# Search among crystals of three elements for a target maximum zone-centre phonon frequency without LO shift

This search looks among 13 crystals of three elements for a maximum zone-centre phonon frequency without LO shift of 153 cm⁻¹, within 10 cm⁻¹, calculating one candidate at a time with PBE in GPAW.

The table below lists the volume per atom of each candidate, taken from earlier calculations.

```
candidate     structure  volume per atom (Å³)
CdPb2As2         Cmc2_1                28.581
NaLiS2         P6_3/mmc                19.892
HfZnP2              R3m                23.049
Al3NiRu            I4mm                13.419
K2InTl            F-43m                33.962
LiAg2Ge         Heusler                16.648
RbNaAu2         Heusler                30.356
MoSiGe             I4mm                14.471
MgZnBr4            Cmmm                27.584
LiMgSn     half-Heusler                22.165
LiZn2Ru         Heusler                13.650
Li2MnSn         Heusler                16.649
MnNi2Ge         Heusler                12.235
```

For crystals of three elements, earlier results indicate that the maximum zone-centre phonon frequency without LO shift is mostly lower where the volume per atom is larger, which informs the choice of candidate. Starting with K2InTl, the maximum zone-centre phonon frequency without LO shift comes out as 125 cm⁻¹. Since the result is too low, RbNaAu2 is chosen for its smaller volume per atom (30.356 Å³). It gives 102 cm⁻¹. With RbNaAu2, the result moved away from the target, against expectation from volume per atom. Other factors play a part, and the search goes on. CdPb2As2 follows, as its volume per atom of 28.581 Å³ is smaller and the last result was too low. The result is 160 cm⁻¹. With the target of 153 cm⁻¹ met within the tolerance, this crystal is the one that was looked for.